We want to find the pressure at which LiZnAs (half-Heusler) has an isotopically pure lattice thermal conductivity at 300 K of 14 W/(m K), to within 1 W/(m K). The calculations are done with PBEsol in GPAW 26.7.0. Keep in mind that calculations are possible at 0, 4, 8, 12 and 16 GPa and at no other settings.

The starting point is 0 GPa, with a result of 7 W/(m K). The first run used a setting at one end of the available range, and its result came out too low. Only settings on one side are left to try, so the next run uses 4 GPa. It gives 10 W/(m K). A straight line through the two latest points gives about 9.3 GPa. We run the nearest available setting, 8 GPa, and get 14 W/(m K). The target is reached within the tolerance after three runs, and the search is complete.